**Finding the strain along [110] under uniaxial stress that gives Ti2AlGa (P4/mmm) the wanted mean nearest-neighbour distance**

For Ti2AlGa (P4/mmm) I looked for the strain along [110] under uniaxial stress that gives a mean nearest-neighbour distance of 2.8133 Å, accepting a deviation of up to 0.0020 Å. The calculations were done with PBE in GPAW. For this check, calculations are possible at 0, +1.5, +3 and +4.5 % only, and I cannot add intermediate settings.

The first run, at +1.5 %, gives 2.8074 Å. The result lies below the target. To see which way the value moves, I made a second run at +3 %. It comes out at 2.7946 Å. Moving that way took the result further from the target. At 0 %, on the other side, I get 2.8141 Å. This value is acceptable, and I stopped the search. If I interpolate between the runs, 2.8133 Å itself would fall at about +0.18 %.